# A crystal with a target maximum atomic spin moment among crystals that contain europium

Here 13 crystals that contain europium are screened for a maximum atomic spin moment of 6.69 μB, within 0.01 μB. The maximum atomic spin moment of each candidate is computed separately with PBE+U in VASP.

The candidates are listed below together with their volume per atom. Each value is taken from earlier calculations.

| candidate | volume per atom (Å³) |
|---|---|
| EuPt5Sn (R-3) | 19.13 |
| EuNb3W3Sn5 (R-3m) | 20.82 |
| EuPt2Se3 (P4_12_12) | 26.79 |
| EuY2Pt3Ge3 (Imm2) | 20.27 |
| EuCu2GeSe4 (P3_121) | 24.74 |
| Eu2AlIr4Si4 (Cmcm) | 18.81 |
| Eu12Rh6Pb (Im-3) | 30.65 |
| EuGe3Sn2 (Pbcm) | 26.50 |
| EuLu2O4 (Pnma) | 14.00 |
| Eu5Si2Bi2 (Cmce) | 32.88 |
| EuAu4Pb6 (I-42m) | 29.79 |
| Eu4Ga12Pt (Im-3m) | 20.77 |
| Eu3In7Ni2 (Cmmm) | 25.95 |

Earlier results for crystals that contain europium point to a relation between volume per atom and maximum atomic spin moment. A larger volume per atom mostly comes with a larger maximum atomic spin moment. The search is guided by this relation.

The first candidate is Eu5Si2Bi2. Its maximum atomic spin moment comes out as 6.78 μB. Since the result lies above the target, a crystal with a smaller volume per atom is taken next: EuPt5Sn, at 19.13 Å³, which gives 6.67 μB. A straight line through the last two points indicates a volume per atom of about 21.63 Å³, and EuNb3W3Sn5, whose volume per atom of 20.82 Å³ is the nearest among the rest, returns 6.70 μB. The result meets the target of 6.69 μB within the tolerance. This crystal is the one sought, and the search ends after three runs.